Calculations with PBEsol in VASP are used to answer one question: at which pressure does CuBiTe2 (R-3m) reach a lattice parameter a of 4.022 Å, within 0.007 Å? Not every setting can be computed. The runs are limited to 0, 1.5, 3 and 6 GPa.

We start at 0 GPa. The result is 4.164 Å. Here the result is too high. Since pressure usually shortens the lattice parameters, we can tell where to look rather than guess. The next run uses 3 GPa, and it yields 4.086 Å. A straight line through the last two runs reaches the target at about 5.5 GPa. The nearest available setting is 6 GPa, which gives 4.018 Å. That is close enough to 4.022 Å, and we can stop here.